The aim is to identify the biaxial strain in the (0001) plane for which the strain normal to the plane of Al2AsP (R3m) equals -0.613 % to within 0.100 %. This is addressed by calculations with GPAW at the LDA level. The set of settings for which runs are possible is limited to -2.4, -1.2, +1.2 and +2.4 %.

A first run at +2.4 % gives -1.275 %.

It is known that a crystal that is stretched in a plane usually gets thinner across it. With the value so far too low, -1.2 % was therefore calculated next, giving 0.679 %.

The straight line through the two latest values crosses the target at roughly +1.2 %. Accordingly, +1.2 % is chosen as the nearest available setting, and -0.652 % is obtained.

The target value, -0.613 %, is thus reached within the tolerance, and the search was stopped.